# Which of the sulfur-doped crystals has the wanted change in volume per atom

The target is a change in volume per atom of 3.2 %, with a tolerance of 0.2 %. The candidates are 11 sulfur-doped crystals. The change in volume per atom comes from PBEsol calculations in the unnamed plane-wave code, one crystal at a time. Below is the distance to the site's neighbours for every candidate. These values were calculated earlier.

| candidate | crystal structure | defect | mean distance to neighbours (Å) |
|---|---|---|---|
| YCuO2 | R-3m | S-doped, cell of 52 atoms | 2.01 |
| MgSiN2 | P3m1 | S-doped, cell of 36 atoms | 2.31 |
| MgScGaSnN4 | Pm | S-doped, cell of 32 atoms | 2.44 |
| Si2GeSn | P3m1 | S-doped, cell of 36 atoms | 2.62 |
| ScInN2 | C2/m | S-doped, cell of 32 atoms | 2.49 |
| Ba2LaRuO6 | P-1 | S-doped, cell of 40 atoms | 2.30 |
| Sr2Ti2Sb2OF2 | I4/mmm | S-doped, cell of 36 atoms | 2.61 |
| BaGeB2O6 | R-3 | S-doped, cell of 40 atoms | 1.82 |
| CdSnSb2 | R3m | S-doped, cell of 28 atoms | 2.73 |
| YBi2BrO4 | P4/mmm | S-doped, cell of 32 atoms | 3.58 |
| LaCuO3 | R-3c | S-doped, cell of 40 atoms | 2.12 |

Within sulfur-doped crystals, the change in volume per atom is mostly smaller where the distance to the site's neighbours is larger. Earlier results show this trend. It guides which candidate comes next. S-doped CdSnSb2 is calculated first. It gives -1.4 %. Too low. S-doped YCuO2 is chosen next for its smaller distance to the site's neighbours of 2.01 Å. The result is 1.5 %. This is too low. A crystal with a smaller distance to the site's neighbours is next: S-doped BaGeB2O6, with 1.82 Å. It gives 3.1 %. The crystal meets the target. No further candidates are needed.